Which of 12 crystals of four elements has a transverse speed of sound of 3.4 km/s, within 0.1 km/s, is examined here with MACE-MPA-0 in MACE, the transverse speed of sound being calculated for one candidate at a time.

As a starting point, the mean nearest-neighbour distance of each candidate, as determined in earlier calculations, is shown below.

| candidate | structure | mean nearest-neighbour distance (Å) |
|---|---|---|
| Co2PdRuSi8 | P4/mmm | 2.344 |
| Ge2Sn4Se3S3 | P2/m | 2.882 |
| CdHgTeSe | I-4m2 | 2.762 |
| TaNbCo5Ru | Pmm2 | 2.589 |
| Na4IrRuO6 | C2 | 2.137 |
| AlGa3In4N8 | P3m1 | 2.033 |
| Sc2TiSbO6 | R3 | 2.043 |
| Fe3Ni5PdPt3 | Pmmm | 2.565 |
| MgTi2CdO6 | R3 | 1.921 |
| HfPtSn2Se8 | C2/m | 2.613 |
| CsTlI2Br | P4/mmm | 3.311 |
| Ca2ZnCl2O2 | I4/mmm | 2.350 |

Among crystals of four elements, a larger mean nearest-neighbour distance has been found in earlier results to go mostly with a lower transverse speed of sound, and the selection was guided accordingly.

The search is begun with Fe3Ni5PdPt3, giving 2.7 km/s.

The result lies below the target. Accordingly, Na4IrRuO6, whose mean nearest-neighbour distance of 2.137 Å is smaller, is calculated next and gives 2.8 km/s.

The value is too low, and MgTi2CdO6, having a smaller mean nearest-neighbour distance of 1.921 Å, is therefore examined. It gives 3.4 km/s.

The target of 3.4 km/s is reached within the tolerance, and the search was completed after three runs with this crystal.